This entry determines, by GLLB-SC calculations in GPAW, the pressure at which GaBP2 (P-4m2) attains a minimum direct gap of 1.069 eV within 0.006 eV. The structures used here had been relaxed beforehand with PBEsol, not with the method of the calculations themselves. Only the settings 0, 1.5, 3 and 4.5 GPa are open to calculation.

Beginning with 3 GPa, I get 1.026 eV.

This lies too low, but from one point I cannot tell which way the setting should move. A second run at 0 GPa gives 1.113 eV.

On a straight line through the last two runs the target lies at about 1.5 GPa, so I go to 1.5 GPa, the nearest setting on offer. It gives 1.069 eV.

This result lies close enough to 1.069 eV, and the search ends after three runs.